Here there are 8 crystals of space group C2/c, and the goal is the one whose density comes to 4.866 g/cm³, within 0.200 g/cm³. Each candidate is calculated separately with MACE-MPA-0, using MACE 0.3.16.

To guide the choice, this is the mean atomic mass of every candidate, already known:

```
candidate  mean atomic mass (u)
MoP4                      43.97
MgH2SeO5                  20.59
Fe2Pd                     72.70
AgBiO2                    87.21
AuO                      106.48
Si2SnO6                   30.10
NaGaSi2O6                 24.49
NaScSi2O6                 22.01
```

What guides the choice is a trend in earlier results for crystals of space group C2/c: where the mean atomic mass is higher, the density is mostly higher too.

1. The first candidate is Fe2Pd, with a density of 9.010 g/cm³.
2. We're above the target, so we pick NaGaSi2O6, whose mean atomic mass of 24.49 u is lower. That gives 3.726 g/cm³.
3. Drawing a straight line through the last two points, the target should sit near a mean atomic mass of 34.89 u. The closest remaining candidate is Si2SnO6, at 30.10 u, which gives 3.955 g/cm³.
4. Following a straight line through the last two results lands at a mean atomic mass near 52.42 u. MoP4, at 43.97 u, is the nearest remaining match, and it gives 4.575 g/cm³.

If you put the results up on the board next to the rule that guided the search, they say the mean atomic mass of the crystal we are looking for ought to lie between 43.97 u and 72.70 u. When we check the candidates we have not tried yet, though, none of them lands in that range. The nearest result was 4.575 g/cm³, which came from MoP4.